This search goes through 12 crystals that contain palladium to find one with a Debye temperature of 283.9 K, within 6.0 K. The Debye temperature is calculated with PBEsol in the unnamed plane-wave code, one candidate at a time.

Here is the volume per atom of every candidate, taken from earlier calculations:

```
candidate     structure  volume per atom (Å³)
NiPdSn2           P-3m1                 18.22
InCuPd2            P3m1                 15.48
In2Pd      antifluorite                 21.40
Ni7Pd             Fm-3m                 10.99
In4CoPd          P4/mmm                 20.17
Pd5Pt3             R-3m                 14.69
ThPd2Ge2         I4/mmm                 18.47
AlPd8            I4/mmm                 14.39
PdPtSn8            C222                 23.52
NiPdSi2            Pmm2                 12.68
ThPdSn     half-Heusler                 25.20
ScPdSb     half-Heusler                 20.75
```

What do earlier results for crystals that contain palladium tell us? Mostly, a larger volume per atom goes together with a lower Debye temperature, and we will let this guide the choice. As a first try, Ni7Pd gives 479.9 K. That is too high, so next is a crystal with a larger volume per atom: PdPtSn8, at 23.52 Å³. It gives 217.8 K. Using a straight line through the two latest results, the estimate is a volume per atom of about 20.36 Å³. Of the candidates left, In4CoPd (20.17 Å³) is closest, and its result is 242.4 K. A straight line through the last two results puts the target at a volume per atom of about 14.52 Å³. Among the crystals left, AlPd8 comes nearest (14.39 Å³), and it gives 309.6 K. From the last two results, a linear estimate points to a volume per atom of roughly 16.60 Å³. We try InCuPd2, whose volume per atom of 15.48 Å³ is nearest, and obtain 262.8 K. Next, we draw a straight line through the last two results. It meets the target near a volume per atom of 14.99 Å³, so we take Pd5Pt3, the closest remaining candidate at 14.69 Å³, and get 282.9 K. This is the crystal we were looking for, so the search is finished.